Crystals that contain sulfur screened for a given formation energy

Sought is a crystal among 14 crystals that contain sulfur whose formation energy is −0.76 eV/atom (within 0.03 eV/atom). Candidates are calculated one after the other with rev-vdW-DF2, using Quantum ESPRESSO 7.5. The mean atomic mass is already known for each candidate and is listed below.

| candidate | structure | mean atomic mass (u) |
|---|---|---|
| WSnS4 | P-6m2 | 72 |
| TiMoSeS3 | P3m1 | 53 |
| WMoTe2S2 | P3m1 | 100 |
| ReTeS | P-6m2 | 115 |
| Pb8SeS7 | Fmm2 | 123 |
| SnPbTeS | R3m | 121 |
| Nb3WTeSe4S3 | Cm | 84 |
| TaMoSe2S2 | P-6m2 | 83 |
| ZrSn2S6 | P-3m1 | 58 |
| Re2W2Se7S | P3m1 | 110 |
| Hf3Se5S | P31m | 107 |
| Ga2SeS | R3m | 63 |
| NbS2 | Pa-3 | 52 |
| TaPt2Se4S2 | P3m1 | 106 |

Among crystals that contain sulfur, a higher mean atomic mass has mostly been found together with a higher formation energy in earlier results. The choice of the next candidate was guided by this.

1. For Re2W2Se7S, the first candidate, a formation energy of −0.38 eV/atom is calculated.
2. The result is above the target. TaMoSe2S2, whose mean atomic mass is lower (83 u), is calculated next, and −0.89 eV/atom is obtained.
3. Following a straight line through the last two results, a mean atomic mass of about 90 u should fit. Nb3WTeSe4S3, with 84 u, is the nearest remaining and gives −0.86 eV/atom.
4. The value lies below the target, and a candidate with a higher mean atomic mass is taken: WMoTe2S2 (100 u), which gives −0.48 eV/atom.

Search outcome: no match. According to the guiding rule and the values computed so far, the wanted crystal should have a mean atomic mass in the range 84 u to 100 u. No candidate left untested falls within this range. The closest value, −0.86 eV/atom, was given by Nb3WTeSe4S3.